Here the density of In5Au6Bi (R32) should come out at 11.76 g/cm³, within 0.01 g/cm³. The unknown is the strain along [1-100] under uniaxial stress. We search for it with HSE06 runs in the unnamed code. Only a fixed set of settings is allowed: 0, +1.5, +3 and +4.5 %.

We start at 0 %. The result is 11.81 g/cm³. So far the value is too high. Since stretching a crystal usually lowers its density, the search moves to +3 %. The result is 11.76 g/cm³. That is close enough to 11.76 g/cm³. The search stops after two runs.